# Dependence of the volume per atom of AgCl (rock salt) on biaxial strain in the (110) plane

The biaxial strain in the (110) plane at which AgCl (rock salt) attains a volume per atom of 20.963 Å³, within 0.030 Å³, is sought through calculations with PBE+D3(BJ) in CP2K. Values exist only at -3, -1.5, 0, +1.5 and +3 %, with no intermediate settings.

The first run, at 0 %, gives 21.114 Å³.

It is known that stretching a crystal usually gives it more volume. As the value obtained so far is too high, -1.5 % is chosen next and yields 20.963 Å³. This is within the tolerance of the target, and the search ends.